## A crystal with the wanted effective hole mass among crystals that contain gallium

We go through 11 crystals that contain gallium one at a time, computing the effective hole mass with PBEsol in SIESTA, until one lands within 0.05 mₑ of 0.87 mₑ.

The table lists the minimum direct gap of every candidate, taken from earlier calculations.

| candidate | structure | minimum direct gap (eV) |
|---|---|---|
| GaCuSiSe4 | I-4 | 1.4 |
| Mg2GaCuSe4 | I-42m | 1.0 |
| Ga3As2P | P6_3mc | 0.8 |
| NaGaS2 | I-42d | 2.6 |
| ScGaO3 | R3c | 3.8 |
| GaInCdTe4 | I-4 | 1.0 |
| Al7GaN8 | P3m1 | 3.6 |
| Ga5In2P7 | R3m | 1.1 |
| AlGa2Sb3 | I-4m2 | 0.4 |
| Al2GaSbAs2 | I-4m2 | 0.9 |
| BaZrGa2O6 | R32 | 2.5 |

Within crystals that contain gallium, earlier results show that a larger minimum direct gap mostly means a larger effective hole mass. The search relies on this rule for these crystals only. We begin the search at BaZrGa2O6, which yields 1.31 mₑ. That is too high, so we move to a crystal with a smaller minimum direct gap: Ga5In2P7, at 1.1 eV. It gives 0.25 mₑ. The result lies below the target. Next is GaCuSiSe4, whose minimum direct gap is larger (1.4 eV), and it yields 0.35 mₑ. End of search: three runs give no match. Going by the rule and the results, the wanted crystal needs a minimum direct gap from 1.4 eV to 2.5 eV. The remaining candidates all lie outside that window, and BaZrGa2O6 comes closest with 1.31 mₑ.